We search 11 films that contain oxygen for an ionisation energy of 6.11 eV, with a tolerance of 0.10 eV. Candidates are calculated one by one using PBEsol+D3(BJ) in GPAW. Structure relaxation was done separately, with PBEsol, before these runs. Previous calculations provide the band gap of each candidate. The table lists them.

| candidate | crystal structure | film | band gap (eV) |
|---|---|---|---|
| SiGeO4(100) | C2/m | 13.1 Å | 0.2 |
| ZnSiO3(100) | C2/m | 11.8 Å | 1.5 |
| Cd2As2SeO6(110) | – | 11 Å, Se at the surface | 1.6 |
| GeTe2O6(010) | P2_1/c | 10.3 Å | 2.4 |
| SiO2(010) | Cc | 13.1 Å | 1.7 |
| MgZn3O4(11-20) | P3m1 | 6.5 Å | 1.8 |
| Ga2O3(100) | – | 12 Å, Ga at the surface | 2.2 |
| GeO2(100) | P4_12_12 | 7.5 Å | 2.7 |
| Bi2TeO2(101) | I4/mmm | 7.6 Å | 1.0 |
| Be3Te2O(110) | – | 12 Å, O at the surface | 0.7 |
| Ga3InO6(100) | – | 12 Å, In at the surface | 2.1 |

The search is guided by earlier results for films that contain oxygen: where the band gap is larger, the ionisation energy is mostly higher too.

First we calculate GeO2(100): the ionisation energy is 7.55 eV. This is too high, so the next candidate has a smaller band gap: SiO2(010), with 1.7 eV. It gives 6.17 eV. This crystal meets the target of 6.11 eV, and the search stops here.